Among 11 crystals of four elements, the search looks for a maximum atomic spin moment of 3.51 μB, allowing 0.10 μB. Each candidate is calculated separately with r2SCAN in the unnamed plane-wave code. Before these calculations, all structures had been relaxed with LDA. Known values of the density of states near the Fermi level, from previous calculations, for all candidates:

| candidate | DOS within 0.2 eV of the Fermi level (states/eV per atom) |
|---|---|
| Mn6ZnGeC2 (P4/mmm) | 0.6 |
| Fe3NiPdPt (P3m1) | 0.6 |
| MnCoNi3Pt3 (P-4m2) | 1.2 |
| Mn2FeCoB4 (Pm) | 0.4 |
| La2Mn3AuSi4 (P-4m2) | 0.4 |
| CoNiPt2Si2 (R-3m) | 0.3 |
| BaCaRu2O6 (Imm2) | 0.3 |
| BaRu2PbO6 (Imm2) | 0.2 |
| BaSrRu2O6 (Imm2) | 0.2 |
| CsTiSeS (Pmm2) | 0.3 |
| Ti2Sn2Pb3C3 (R3m) | 0.4 |

The choice of the next candidate follows a trend from earlier results for crystals of four elements: where the density of states near the Fermi level is higher, the maximum atomic spin moment is mostly larger as well.

1. The search starts with BaSrRu2O6, which gives 1.08 μB.
2. This is too low, so the next candidate has a higher density of states near the Fermi level: Mn6ZnGeC2, with 0.6 states/eV per atom. It gives 2.47 μB.
3. Below target, so the next candidate is MnCoNi3Pt3, with a higher density of states near the Fermi level of 1.2 states/eV per atom. It gives 3.61 μB.

The crystal meets the criterion, so no further candidate is needed. Total: three runs.